**Selecting among crystals that contain zinc a crystal with a chosen volume per atom**

We wish to identify which of 13 crystals that contain zinc comes within 0.80 Å³ of a volume per atom of 25.49 Å³. Each candidate is calculated separately in UPET 0.3.1 with PET-OMAD-S.

The table below gives the mean atomic mass of each candidate, which is known in advance.

```
candidate,structure,mean atomic mass (u)
Zn4Si3GeN8,P-4,33.2
ZnCdSeS,R3m,72.2
ZrZnH6,R-3m,20.3
Zn4SeS3,Pm,54.6
Mg2ZnCdTe4,Pm,92.1
ZnPb2Te3,P-3m1,143.8
NaZn2Al2,I4/mmm,41.5
Zn3Be3Se5S,P3m1,54.2
MgZn3SeS3,R3m,49.4
Zn2HgSe2S,I-4m2,86.9
ZnHgSiSe2S2,C2,73.7
ZnSnAs2,Ama2,83.5
MgZn2,cubic Laves,51.7
```

Among crystals that contain zinc, a higher mean atomic mass has mostly gone together with a larger volume per atom in earlier results. This helps us decide which candidate to try next.

To begin with, we calculate ZnPb2Te3 and find a volume per atom of 29.48 Å³. This is too high, so we next choose a crystal with a lower mean atomic mass: Mg2ZnCdTe4, whose mean atomic mass is 92.1 u. It gives 32.18 Å³. Contrary to the rule of thumb, Mg2ZnCdTe4 moves the result away from the target. We should keep in mind that other factors besides the mean atomic mass play a part. We are above the target, so we look for a lower mean atomic mass. The choice falls on Zn4SeS3, with 54.6 u, which gives 19.98 Å³. The last two results define a straight line, which reaches the target at a mean atomic mass of approximately 71.5 u. The remaining candidate nearest to this is ZnCdSeS, with 72.2 u, and it gives 23.52 Å³. From a straight line through the last two results we estimate a mean atomic mass of about 82.0 u. The best match among the remaining crystals is ZnSnAs2 (83.5 u), for which we find 25.03 Å³. This crystal meets the target within the tolerance, which concludes the search.